### Search over shear strain between [110] and [001] for the mean nearest-neighbour distance of Si (diamond)

The question is which shear strain between [110] and [001] brings the mean nearest-neighbour distance of Si (diamond) to 2.3401 Å, within 0.0008 Å. It is answered with AM05 in ABINIT. Values are available at 0, +1.12, +2.25 and +3.38 %. Other settings have no entries.

First run: at +1.12 %, 2.3455 Å.

This is too high. One run does not show which way to go, so a second run is made at +2.25 %. It gives 2.3400 Å.

This matches the target of 2.3401 Å within the tolerance. The search stops after two runs.